I tried to determine the biaxial strain in the (111) plane at which CeO2 (fluorite) reaches a band gap of 1.858 eV, allowing a deviation of 0.007 eV. All runs were done with PBE+D3 in CP2K. The settings available to me were 0, +0.5, +1 and +1.5 %, and no others.

My first run, at 0 %, gave 1.905 eV. Since I had started at one end of the range and the result was too high, I could only move in one direction. I chose +0.5 % next, and it gave 1.858 eV. Because this result is within the tolerance of the target, I did not need any further runs.